The question considered here is which of 11 crystals of space group Pmmm has a quasiparticle mass enhancement of 1.22, within 0.02. The quasiparticle mass enhancement is calculated for one candidate at a time with PBEsol+DMFT in w2dynamics 1.1.5 on the bands of Quantum ESPRESSO 7.5. All structures used here were first relaxed with r2SCAN. The calculations assume a paramagnet at 600 K.

Listed below is the maximum instantaneous d-shell moment of each candidate, as found in earlier calculations.

```
candidate,max. instantaneous moment of a d shell (μB)
In3Ru2Pb,1.5
HfTi3N4,1.4
NiCuAgSn,0.9
ZrTi3N4,1.4
TiTa3C4,1.5
Al3Ni,1.0
TaNbW2,1.7
BaSrCuO3,0.9
CoCuAgSn,1.4
Ta3MoC4,1.7
TiAl3,1.7
```

Among crystals of space group Pmmm, a larger maximum instantaneous d-shell moment has generally gone together with a smaller quasiparticle mass enhancement in earlier results, and the search makes use of this. Starting with Ta3MoC4, one obtains a quasiparticle mass enhancement of 1.05. As the result falls short of the target, the next candidate should have a smaller maximum instantaneous d-shell moment. In3Ru2Pb, with 1.5 μB, gives 1.13. A smaller maximum instantaneous d-shell moment is called for, as the last value was too low. For HfTi3N4, with a maximum instantaneous d-shell moment of 1.4 μB, the calculation gives 1.19. This is too low, so a crystal with a smaller maximum instantaneous d-shell moment is taken next: Al3Ni, whose maximum instantaneous d-shell moment is 1.0 μB. It gives 1.10. This runs counter to the guiding tendency: Al3Ni is further from the target than before. The maximum instantaneous d-shell moment accounts for the result only in part, and the search continues. Since the value is too low, NiCuAgSn is calculated next, its maximum instantaneous d-shell moment (0.9 μB) being smaller. The result is 1.22. This value agrees with the target of 1.22 within the tolerance, so this crystal is the one sought.